The aim is the biaxial strain in the (001) plane giving Sn (I4_1/amd) a mean nearest-neighbour distance of 3.16 Å, within 0.01 Å, found by PET-OMat-S calculations in UPET. The computed data cover only the settings -1, 0, +1 and +2 %.

The first run, at 0 %, gives 3.09 Å.

It is known that stretching a crystal usually moves its atoms apart. As the value obtained so far is too low, +2 % is chosen next and yields 3.15 Å. The result matches the target of 3.16 Å within the tolerance, so the search ends after two runs.